We want to find the strain along [010] under uniaxial stress at which Mg4ZnPd (C2/m) has a uniaxial stress of 0.308 GPa, give or take 0.070 GPa. To find it, we run PBE in VASP. The set of possible runs is limited to -1, -0.5, +0.5 and +1 %.

Starting at -0.5 %, the result is -0.365 GPa. The current value is too low. It is known that more stretching needs more tensile stress. Following that, the next setting is +1 %, with a result of 0.651 GPa.

If we draw a straight line through the last two runs, it reaches the target at about +0.49 %. The nearest setting we can use is +0.5 %, and that gives 0.320 GPa. That is within the tolerance, so the search ends here, after three runs.

Here are all the runs described above, in the order they were made.

| strain (%) | uniaxial stress (GPa) |
|---|---|
| -0.5 | -0.365 |
| 1 | 0.651 |
| 0.5 | 0.320 |